Among 16 crystals of space group P6_3mc, which one has a Young's modulus close to 178.2 GPa? We accept anything within 6.0 GPa. Each run is a SevenNet-l3i5 calculation in SevenNet.

We start from what earlier calculations give us. That is the mean nearest-neighbour distance of every candidate, listed below.

| candidate | mean nearest-neighbour distance (Å) |
|---|---|
| VSiC2 | 1.8936 |
| TiSiC2 | 1.9223 |
| Ga2InAs3 | 2.5354 |
| LaAuPb | 3.0148 |
| MgO | 1.9965 |
| SiSnC2 | 1.9700 |
| CaCdGeP2 | 2.6148 |
| Hg2SeS | 2.6301 |
| CdO | 2.2314 |
| Zn3Te2Se | 2.5837 |
| CuO | 1.9562 |
| MgZnSe2 | 2.5144 |
| ZrSiC2 | 1.9935 |
| MoSiC2 | 1.9175 |
| ScCdGe | 2.7698 |
| Ga2InN3 | 1.9927 |

Earlier results give us a hint for crystals of space group P6_3mc. Those with a larger mean nearest-neighbour distance mostly have a lower Young's modulus. We let this guide the choice. The search begins with MgZnSe2. Its Young's modulus is 45.6 GPa. That is too low. So we want a crystal whose mean nearest-neighbour distance is smaller. We take VSiC2, with a mean nearest-neighbour distance of 1.8936 Å. It gives 180.0 GPa. That is close enough to the target. This crystal is the one, and it took two runs to find.